Search over the strain along [010] under uniaxial stress for a target density in TiTa3C4 (Pmmm)

We determine the strain along [010] under uniaxial stress at which the density of TiTa3C4 (Pmmm) reaches 12.20 g/cm³ within 0.02 g/cm³, using PBE calculations in VASP. Calculations are available only at the following settings: -1.5, 0, +1.5 and +3 %.

The search starts at 0 %, giving 12.06 g/cm³. The current value is too low. Since stretching a crystal usually lowers its density, the next run uses −1.5 % and gives 12.19 g/cm³. With this result inside the tolerance, the search concludes after two runs.